Our goal was a minimum direct gap of 0.46 eV, within 0.01 eV, for GaIn3TeSe3 (P3m1). The question was which strain along [0001] under uniaxial stress gave this, and we found out by calculation with PBE+D3(BJ) in CP2K. We restricted ourselves to -2, -1, 0, +1 and +2 %, because no calculations could be carried out at any other setting.

The first run, at 0 %, gave 0.32 eV. Too low. One run did not tell us the direction, so we made a second one at -2 % and got 0.19 eV. A linear estimate from the last two runs put the target near +2.2 %. We used +2 %, the closest setting we could take, and obtained 0.46 eV. That was close enough, and the search ended here.